To find at which strain along [001] under uniaxial stress the band gap of BaSrHf2O6 (Pmm2) comes to 3.66 eV, within 0.01 eV, we ran calculations with PBE in the unnamed code. Only the settings 0, +1.2, +2.4 and +3.6 % can be used for the calculations.

At +2.4 %, the first calculation gives 3.62 eV. Since the result is too low and the direction is not known from a single run, we try 0 %. This gives 3.70 eV.

A straight line through the last two runs reaches the target at about +1.2 %. The nearest available setting is +1.2 %, which gives 3.66 eV. The value falls within the tolerance of the target, which completes the search in three runs.